A search among crystals with the rock-salt structure for a wanted value of density

The question is which of 14 crystals with the rock-salt structure has a density of 5.6 g/cm³, within 0.3 g/cm³. The density was calculated for one candidate at a time, with rev-vdW-DF2 in VASP.

The candidates and their known mean atomic masses are as follows.

| candidate | mean atomic mass (u) |
|---|---|
| NaCl | 29.22 |
| ZrC | 51.62 |
| TaSi | 104.52 |
| BaTe | 132.47 |
| SiC | 20.05 |
| HS | 16.53 |
| FeTe | 91.72 |
| PbO | 111.60 |
| AlAs | 50.95 |
| MgS | 28.18 |
| TiN | 30.94 |
| BaO | 76.66 |
| BN | 12.41 |
| SnO | 67.35 |

Among crystals with the rock-salt structure, a higher mean atomic mass has generally gone together with a higher density in earlier results. The selection here is guided accordingly.

The calculation for PbO, the first candidate, gives 10.4 g/cm³.

Since the result is above the target, I chose a crystal with a lower mean atomic mass, namely TiN (30.94 u), which gave 5.4 g/cm³.

This is the crystal in question, and the search ends after two runs.